Question: which biaxial strain in the (010) plane gives TaNbIn2O8 (P2) an in-plane stress of -4.76 GPa, within 0.50 GPa? It is answered by runs with r2SCAN in the unnamed plane-wave code. The setting must be one of -1.5, -0.75, +0.75 and +1.5 %, as no other runs are possible.

At +0.75 %, the first run gives 2.25 GPa. So far the result is too high, and more stretching needs more tensile stress. This points to -0.75 % as the next setting. It gives -2.27 GPa. Drawing a straight line through the last two results puts the target at about -1.58 %, so -1.5 % is run next and gives -4.57 GPa. That result is close enough to the target of -4.76 GPa, and the search stops after three runs.